### Finding a crystal with a target formation energy among crystals that contain sulfur

We look for a formation energy of -1.4133 eV/atom, within 0.0800 eV/atom, among 14 crystals that contain sulfur, calculating one candidate at a time with PBEsol in Quantum ESPRESSO 7.5.

For guidance we use the mean atomic mass, which is known for all candidates:

```
candidate    structure  mean atomic mass (u)
Ca3GeS            Imma                  45.0
Hg4TeSe2S           Pm                 140.0
Zn4GeS6             Cc                  47.9
Sr4S3O           Pm-3m                  57.8
Zr2HfTiS4O4         C2                  50.1
InTlS2        P6_3/mmc                  95.8
In2Cu2SeS3          C2                  66.5
Li2H2SO5          P2_1                  12.8
Re3P2S3          P-62m                  89.6
InS          rock salt                  73.4
K4Ta3NbS12         R3m                  58.8
Li5AgSO2        P4/mmm                  23.0
Al4TeSeS2           Pm                  47.3
Y2GaInS6         P-6m2                  55.5
```

For crystals that contain sulfur, earlier results suggest that the formation energy is mostly higher when the mean atomic mass is higher. We let this guide the search. Candidate one is Li2H2SO5, and its formation energy is -1.7345 eV/atom. The result is below the target, so we move to a higher mean atomic mass. The crystal Li5AgSO2, at 23.0 u, gives -1.4033 eV/atom. That matches -1.4133 eV/atom closely enough, and we have found our crystal.